# Matching a wanted electron affinity across single layers

Which of 10 single layers has an electron affinity of 3.98 eV, within 0.10 eV? The electron affinity is calculated with PBE+D3 in CP2K 2026.2, one candidate at a time. Previous calculations supply the mean nearest-neighbour distance for all candidates. They are collected in the following table.

| candidate | mean nearest-neighbour distance (Å) |
|---|---|
| ZnSn2O3 | 2.1216 |
| BaSnF4 | 2.3705 |
| InSe | 2.6766 |
| CdBr2 | 2.8107 |
| Al3BN4 | 1.6246 |
| BiSbSe3 | 2.8605 |
| GaInTe2 | 2.6651 |
| SnSeS | 2.6666 |
| CdPbO2 | 2.2635 |
| Bi2S3 | 2.8053 |

Earlier results hold a useful trend for single layers. Their electron affinities mostly rise with their mean nearest-neighbour distances, so a larger mean nearest-neighbour distance points to a larger electron affinity, and this guides the choice.

1. We start with BaSnF4 and obtain 1.27 eV.
2. Too low, so we move to a larger mean nearest-neighbour distance. For BiSbSe3, with 2.8605 Å, the result is 4.99 eV.
3. The linear estimate from the last two results places the target near a mean nearest-neighbour distance of 2.7275 Å. The closest candidate left is InSe (2.6766 Å), which yields 4.46 eV.
4. This is too high, so the next candidate has a smaller mean nearest-neighbour distance: GaInTe2, at 2.6651 Å. It gives 3.95 eV.

This is the crystal sought. It was found after four runs.